# Progress on screening crystals of space group P2_1/c by density

The task is to pick out, from 12 crystals of space group P2_1/c, one with a density of 4.01 g/cm³ within 0.30 g/cm³. The candidates are calculated singly with PET-OMat-S+D3(BJ) in UPET.

The mean atomic mass is already known for every candidate and is listed below.

| candidate | mean atomic mass (u) |
|---|---|
| HfO2 | 70.16 |
| H3CF | 6.81 |
| ZrHfO4 | 55.62 |
| InAgBr4 | 90.38 |
| ScOF | 26.65 |
| ZrSe2 | 83.06 |
| GaH3O3 | 17.25 |
| Hg2MoO4 | 80.16 |
| IrBi2 | 203.39 |
| YCuSe2 | 77.60 |
| InH3O3 | 23.69 |
| AlH3O3 | 11.14 |

For crystals of space group P2_1/c, past results suggest that a higher density usually comes with a higher mean atomic mass. We pick candidates with that in mind. Our first calculation, for YCuSe2, gives 6.37 g/cm³. To bring the value down to the target, we chose a crystal with a lower mean atomic mass, namely ScOF at 26.65 u. The result is 3.83 g/cm³. So this is the crystal we were looking for, and the search ends after two runs.